Among 8 films with (110) faces, one with an electron affinity of 4.23 eV, within 0.09 eV, is wanted. The calculations are done with rev-vdW-DF2 in VASP, candidate by candidate. The structures used here come from an earlier relaxation with PBEsol, not with the method of the present calculations. Earlier calculations give the band gap for every candidate, as shown in the following table.

```
candidate    crystal structure                    film  band gap (eV)
Si(110)                diamond         3.8 Å, H-capped          2.174
ZnSnP2(110)              I-42d                   4.0 Å          1.107
ZnSe(110)          zinc blende                  10.0 Å          1.728
Pb2TeS(110)             P4/mmm                   6.3 Å          0.858
KH(110)              rock salt                  15.9 Å          2.235
YAl2N3(110)             Cmc2_1                  15.0 Å          1.895
GaP(110)                     –  10 Å, P at the surface          0.920
GaAs(110)          zinc blende                  16.1 Å          0.743
```

The choice of candidate is guided by earlier results for films with (110) faces, in which a larger band gap mostly came with a smaller electron affinity. The first candidate is YAl2N3(110), with an electron affinity of 2.11 eV. That is too low. Moving to a smaller band gap, we take GaAs(110), whose band gap is 0.743 eV. Its result is 4.29 eV. The search ends here, as this crystal matches what we were looking for.